Screening of crystals that contain ruthenium for a target maximum zone-centre phonon frequency without LO shift

For 12 crystals that contain ruthenium, the maximum zone-centre phonon frequency without LO shift is computed one by one with PBEsol using VASP 6.6.1, until a value of 276.0 cm⁻¹ within 6.0 cm⁻¹ is found. In the following table, the mean nearest-neighbour distance known from earlier calculations is shown for each candidate.

| candidate | structure | mean nearest-neighbour distance (Å) |
|---|---|---|
| RuSbAs | Pmn2_1 | 2.50 |
| CuRu | P4/mmm | 2.53 |
| TaRuP | half-Heusler | 2.51 |
| Ba2CeRuO6 | Fm-3m | 2.20 |
| AlCoRu | I4mm | 2.49 |
| Ru3Si2 | P-3m1 | 2.42 |
| NbRu | P4/mmm | 2.72 |
| NiRu2 | fluorite | 2.39 |
| ScTaFeRu | P4mm | 2.65 |
| Ti2NbRu3 | P4/mmm | 2.64 |
| Ni2RuSi6 | P-3m1 | 2.35 |
| Al2NiRu | Heusler | 2.53 |

Earlier results for crystals that contain ruthenium show that a larger mean nearest-neighbour distance mostly goes with a lower maximum zone-centre phonon frequency without LO shift. This is used to guide the choice of candidates.

The search is begun with Al2NiRu, for which 347.7 cm⁻¹ is obtained.

As the value lies above the target, Ti2NbRu3 is selected, having a larger mean nearest-neighbour distance of 2.64 Å. It gives 324.9 cm⁻¹.

Too high a value calls for a larger mean nearest-neighbour distance, and NbRu, with 2.72 Å, is calculated next, yielding 159.0 cm⁻¹.

By a straight line through the last two points, the target lies near a mean nearest-neighbour distance of 2.66 Å. ScTaFeRu, with 2.65 Å, comes closest and gives 299.1 cm⁻¹.

On the basis of the results obtained and the rule by which the search was guided, the wanted crystal is expected to have a mean nearest-neighbour distance between 2.65 Å and 2.72 Å. No untried candidate falls within this range, and the search is therefore closed without a match. The closest result, 299.1 cm⁻¹, was obtained for ScTaFeRu.